The goal is a mean nearest-neighbour distance of 2.433 Å, within 0.020 Å. The candidates are 13 crystals that contain tungsten. We compute them one by one using rev-vdW-DF2 in CP2K 2026.2.

We do know the mean atomic mass of every candidate. The table lists it:

```json
[
  {"candidate": "NbAl6W (P4/mmm)", "mean atomic mass (u)": 54.83},
  {"candidate": "W4Te7S (Cm)", "mean atomic mass (u)": 138.38},
  {"candidate": "Hf2VWSi4 (Pmmm)", "mean atomic mass (u)": 88.01},
  {"candidate": "V2WMo2C5 (R-3m)", "mean atomic mass (u)": 53.77},
  {"candidate": "Ti2ReWS8 (Pmm2)", "mean atomic mass (u)": 60.19},
  {"candidate": "WMoTeS3 (P3m1)", "mean atomic mass (u)": 83.93},
  {"candidate": "NbWSe4 (P-6m2)", "mean atomic mass (u)": 98.77},
  {"candidate": "Zn6WMoN8 (Pm)", "mean atomic mass (u)": 49.01},
  {"candidate": "W4PI (P4mm)", "mean atomic mass (u)": 148.87},
  {"candidate": "AgW (CsCl type)", "mean atomic mass (u)": 145.86},
  {"candidate": "WMoS4 (P-3m1)", "mean atomic mass (u)": 68.01},
  {"candidate": "NbW3S8 (Pm)", "mean atomic mass (u)": 75.08},
  {"candidate": "WSe2 (CdI2 type)", "mean atomic mass (u)": 113.93}
]
```

Earlier results give us a hint for crystals that contain tungsten. Those with a higher mean atomic mass mostly have a larger mean nearest-neighbour distance as well. We let this guide the choice.

Take NbWSe4 first. It gives 2.587 Å. Above target. We go to WMoS4, with its lower mean atomic mass of 68.01 u, and get 2.421 Å. That result falls inside the tolerance. The search ends here with this crystal, after two runs.